## Picking one of the crystals of space group P6_3/mmc by its shear modulus

Which of 11 crystals of space group P6_3/mmc has a shear modulus of 40 GPa, within 4 GPa? To find out, I calculated the shear modulus for one candidate at a time. I used MACE-MPA-0 in MACE. The table below lists the volume per atom of each candidate. These values come from earlier calculations.

| candidate | volume per atom (Å³) |
|---|---|
| GaInO3 | 12.01 |
| VHI | 23.58 |
| VCoP2 | 12.32 |
| MgAgBO3 | 10.91 |
| Zn2AlInO5 | 11.87 |
| BaAgBi | 33.64 |
| V4ZnC3 | 10.53 |
| Cr2AlB | 11.52 |
| Nb2Hg | 18.78 |
| In2Cd2O5 | 15.34 |
| ThAl3 | 21.02 |

Among crystals of space group P6_3/mmc, a larger volume per atom mostly goes with a lower shear modulus. This is known from earlier results. It helps us choose the next candidate.

The first candidate is Cr2AlB. Its shear modulus comes out as 112 GPa. This result is too high. So the next candidate should have a larger volume per atom. I chose VHI, with a volume per atom of 23.58 Å³. It gives 6 GPa. The last two results define a straight line. On this line, the target lies at a volume per atom of about 19.71 Å³. The next candidate is Nb2Hg, with 18.78 Å³. It gives 41 GPa. The result lies within the tolerance. This crystal is the answer, found after three runs.